The aim is to find the share of Ga replaced by Ge that brings the lattice parameter a of GaSb (zinc blende) to 6.134 Å within 0.003 Å, using PBEsol calculations performed in VASP. The available runs are restricted to the settings 0, 6.25, 12.5 and 25 %.

At 0 %, the first run yields 6.114 Å.

Because the initial run was made at the extreme setting and its value was too low, the search could continue in one direction only. At 6.25 % the value is 6.134 Å. The result agrees with the target of 6.134 Å within the tolerance, so no further run is needed.